Among 13 crystals of three elements, the one sought has a volume per atom of 9.053 Å³, allowing 0.900 Å³. Its volume per atom is obtained candidate by candidate with r2SCAN in VASP 6.6.1. The table lists the candidates with their known mean atomic masses.

| candidate | mean atomic mass (u) |
|---|---|
| IrSbSe (P2_13) | 130.98 |
| AlInO2 (I4mm) | 43.45 |
| YScO3 (P3m1) | 36.37 |
| Zr2InC (P6_3/mmc) | 77.32 |
| ZrHfCo4 (F-43m) | 84.24 |
| Cr2Al2C3 (C2/m) | 27.71 |
| ZnCd3O4 (P-6m2) | 58.33 |
| SnPbTe2 (R3m) | 145.28 |
| TiC3O8 (Cmmm) | 17.66 |
| VWN (P4/nmm) | 82.93 |
| Al5InN6 (P3m1) | 27.81 |
| Cd8Te5Se3 (Pm) | 110.89 |
| LaCr2B6 (Immm) | 34.20 |

The choice is guided by earlier results for crystals of three elements: those with a higher mean atomic mass mostly have a larger volume per atom.

Starting with ZnCd3O4 gives 14.609 Å³.

Since the result exceeds the target, LaCr2B6 follows, its mean atomic mass being lower at 34.20 u. The result is 9.551 Å³.

With this result, the crystal sought has been found, and the search stops after two runs.